### Search over share of Se replaced by Te for a target density of states near the Fermi level of HfSn2Se6 (single layer)

It is to be determined at which share of Se replaced by Te the density of states near the Fermi level of HfSn2Se6 (single layer) is 0.38 states/eV per atom, with a tolerance of 0.01 states/eV per atom. PBEsol calculations in GPAW 26.7.0 are used for this. Only the settings 16.7, 50, 83.3 and 100 % are available for the runs.

A first run was made at 16.7 %, giving 0.21 states/eV per atom. The first run was made at an end of the available range, and the value obtained was too low. Only settings on one side therefore remain, and 50 % is used next. A value of 0.28 states/eV per atom is obtained. A linear estimate from the last two runs places the target near 98 %. The closest available setting is 100 %, where 0.38 states/eV per atom was obtained. The result lies within the tolerance of the target, and no further runs are made. In total, three runs were required.